Here the thickness of a film with (11-20) faces is varied until the density of states near the Fermi level of ZrTiN2 (P-6m2) lies within 0.01 states/eV per atom of 0.66 states/eV per atom. Every run uses vdW-DF-cx and the program SIESTA. It should be borne in mind that the atomic positions and cell shapes come from a prior relaxation with PBEsol. The calculations can be carried out only at the following settings: 4.6, 6.1, 7.6 and 9.1 Å.

At 7.6 Å the calculation gives 0.55 states/eV per atom. The value is below the target. One run alone does not show the direction to move in, so we try 6.1 Å next and obtain 0.56 states/eV per atom.

Not far enough yet, although the direction is right. A run further on, at 4.6 Å, returns 0.66 states/eV per atom. This meets the target of 0.66 states/eV per atom within the tolerance, and the search ends after three runs.

Below, the runs just described are set out in the order in which they were carried out.

| thickness (Å) | DOS within 0.2 eV of the Fermi level (states/eV per atom) |
|---|---|
| 7.6 | 0.55 |
| 6.1 | 0.56 |
| 4.6 | 0.66 |